# Determination of the share of Ge replaced by C giving a set density for GeSn (zinc blende)

Task: find the share of Ge replaced by C at which GeSn (zinc blende) has a density of 6.710 g/cm³ (tolerance 0.060 g/cm³). Method: r2SCAN, in the unnamed code. Runs can be made only at 0, 25, 50, 75 and 100 %.

Starting at 75 %: 6.411 g/cm³.

The value is too low. One run does not give the direction, so a second run follows at 100 %: 6.746 g/cm³.

The target is 6.710 g/cm³, and this result is within the tolerance. Total: two runs.